Dependence of the density of Cd6TeSe5 (Cm) on biaxial strain in the (010) plane

The question is which biaxial strain in the (010) plane gives Cd6TeSe5 (Cm) a density of 5.727 g/cm³, allowing 0.008 g/cm³. It is settled by Stillinger-Weber calculations in LAMMPS 22 Jul 2025. Calculations are available only at the following settings: 0, +0.75, +1.5 and +2.25 %.

At 0 %, the starting point, the result is 5.779 g/cm³.

At this point the value is too high. From physics, stretching a crystal usually lowers its density, so +1.5 % comes next, with a result of 5.669 g/cm³.

A straight line through the last two runs reaches the target at about +0.71 %. The nearest available setting is +0.75 %, which gives 5.724 g/cm³.

Here the result is close enough to 5.727 g/cm³ to fall within the tolerance, which ends the search.